### Locating a chosen Young's modulus within crystals that contain oxygen

Which of 9 crystals that contain oxygen has a Young's modulus of 271.6 GPa, within 5.0 GPa? To answer this, I calculated the Young's modulus of one candidate after another with WC in SIESTA.

From earlier calculations, I have the following values of volume per atom for the candidates.

```
candidate                  volume per atom (Å³)
BaSnO3 (cubic perovskite)                  14.4
SrSb2O6 (P-31m)                            14.8
BaZrO3 (cubic perovskite)                  14.7
TiZn2PbO6 (R3)                             11.3
Mg3ZnO4 (Cmmm)                              9.6
Ti2SnPbO6 (I4mm)                           12.7
CaFeO2 (P4/mmm)                            11.5
LaCuO2 (P6_3/mmc)                          17.8
HfWO5 (Pmma)                               12.5
```

Among crystals that contain oxygen, a larger volume per atom has mostly gone with a lower Young's modulus in earlier results, and I chose candidates accordingly. The Young's modulus of Ti2SnPbO6, the first candidate, is 117.5 GPa. Because this is too low, I picked TiZn2PbO6 next, with a smaller volume per atom (11.3 Å³). The calculation yields 169.2 GPa. To raise the result, I turned to Mg3ZnO4, which has a smaller volume per atom of 9.6 Å³. Its result is 272.5 GPa. That is within the tolerance of the target, and I stopped the search at this crystal.